Searching crystals that contain sulfur for a target maximum zone-centre phonon frequency without LO shift

Among 11 crystals that contain sulfur, one with a maximum zone-centre phonon frequency without LO shift of 443.4 cm⁻¹ is sought, within 6.0 cm⁻¹. The candidates are calculated one by one with PBE+D3(BJ) in the unnamed code.

The following values of the volume per atom were calculated earlier. There is one per candidate.

```
candidate          volume per atom (Å³)
Hf2CS2 (I4/mmm)                  19.782
CrMoS4 (P-6m2)                   16.471
Mo4Te3Se4S (P3m1)                20.969
TaMoS4 (P-6m2)                   18.060
Pt3Se4S2 (C2/m)                  19.067
TiSeS (P3m1)                     19.366
Bi2SCl2O (P-4m2)                 21.660
Sn3SeS5 (P3m1)                   23.053
ReMo3S8 (P-6m2)                  17.170
TiSnS4 (P2/m)                    20.483
TiMoS4 (P-6m2)                   17.782
```

For crystals that contain sulfur, earlier data link volume per atom and maximum zone-centre phonon frequency without LO shift in opposite directions. A larger volume per atom mostly comes with a lower maximum zone-centre phonon frequency without LO shift. The search follows this link.

First, Sn3SeS5 is calculated. It gives 344.3 cm⁻¹.

The result is below the target. The next candidate should have a smaller volume per atom. That is TiSnS4, at 20.483 Å³, which gives 351.6 cm⁻¹.

This lies below the target. Next is TaMoS4, whose volume per atom is smaller, at 18.060 Å³. Its result is 447.1 cm⁻¹.

This crystal reaches 443.4 cm⁻¹ within the tolerance. The search stops here.